Which biaxial strain in the (001) plane gives In2SiGeO7 (Cm) the wanted band gap

The aim is to find the biaxial strain in the (001) plane at which the band gap of In2SiGeO7 (Cm) comes to 2.35 eV, within 0.02 eV, using PBEsol calculations in GPAW 26.7.0. Calculations can be carried out only at the following settings: 0, +1.2, +2.4 and +3.6 %.

The search starts at 0 %, which gives 2.47 eV.

With the first run at the end of the available range and its result too high, all remaining candidates lie on one side. +1.2 % is tried next and gives 2.36 eV. That result lies within the tolerance, so the search stops here after two runs.